Here is how I found the biaxial strain in the (0001) plane at which Zr2NCl (P-6m2) has a mean nearest-neighbour distance of 2.4317 Å, to within 0.0020 Å. All runs were done with PET-OMat-S in UPET 0.3.1. The settings open to us are -1.2, 0, +1.2 and +2.4 %, and no other values can be run.

My starting point was 0 %, and the result there was 2.4432 Å. Since the value was too high and stretching a crystal usually moves its atoms apart, the sensible next step was -1.2 %. It gave 2.4308 Å. Since this lies within the tolerance, the search was complete after two runs.